**A crystal of specified electron affinity from films with (110) faces**

LAK calculations in VASP, one candidate at a time, seek an electron affinity of 2.6 eV (within 0.1 eV) among 15 films with (110) faces. The structures used here are those relaxed with PBEsol. Earlier calculations provide the band gap of every candidate, listed below.

```
candidate     crystal structure                     film  band gap (eV)
Hg2SeS(110)                   –    9 Å, S at the surface            0.9
BP(110)             zinc blende                    9.6 Å            1.0
TiO2(110)              I4_1/amd                    6.7 Å            2.7
PbSnS2(110)              P4/mmm                   11.8 Å            1.3
ScIn2N3(110)                  –  11 Å, Sc at the surface            1.0
Na2PS3(110)                C2/m                   11.1 Å            3.5
BAs(110)            zinc blende                    6.8 Å            0.9
MgV2O6(110)                C2/m                    9.8 Å            2.8
MgO(110)              rock salt                    7.4 Å            2.4
BN(110)             zinc blende                    7.6 Å            3.3
AlIn2N3(110)                  –  11 Å, Al at the surface            0.8
YAl2N3(110)              Cmc2_1                   15.0 Å            2.4
HgSe(110)                     –   9 Å, Se at the surface            0.9
CaTe(110)             rock salt                    8.9 Å            2.1
TiSiO4(110)                Imm2                    4.9 Å            0.7
```

Among films with (110) faces, those with a larger band gap have mostly had a smaller electron affinity in earlier results, and the choice of candidates follows this. Starting with YAl2N3(110) gives 1.6 eV. This is too low, so a crystal with a smaller band gap comes next: CaTe(110), with 2.1 eV. It gives 2.6 eV. With the result inside the tolerance of the target, this crystal is the one sought. The search took two runs.